### Which strain along [001] under uniaxial stress gives SnPb6Se7 (I4/mmm) the transverse strain we want?

For SnPb6Se7 (I4/mmm), which strain along [001] under uniaxial stress gives a transverse strain of −0.26 %, within 0.03 %? I find out by running MACE-MPA-0 calculations in MACE. For this exercise, runs are possible at -2, -1, +1 and +2 % only.

I begin with −2 %, which yields 0.30 %. The value so far is too high. Since a crystal that is stretched in one direction usually shrinks across it, I know which side to search on, and I try −1 % next. It gives 0.15 %. A straight line through the last two runs reaches the target at about +1.7 %. The nearest setting available is +2 %, and it gives −0.28 %. Close enough: the search finishes here, after three runs in total.